# Finding the strain along [001] under uniaxial stress for a set transverse strain in TaW3C2N2 (Cm)

Here, r2SCAN calculations in VASP 6.6.1 locate the strain along [001] under uniaxial stress that gives TaW3C2N2 (Cm) a transverse strain of -0.17 % to within 0.04 %. Only the settings -1.6, -0.8, +0.8 and +1.6 % are available for this search.

The search begins at -1.6 %, which yields 0.39 %. The value so far is too high. Since a crystal that is stretched in one direction usually shrinks across it, the search moves to +0.8 %, which gives -0.19 %. With this result inside the tolerance, the search concludes after two runs.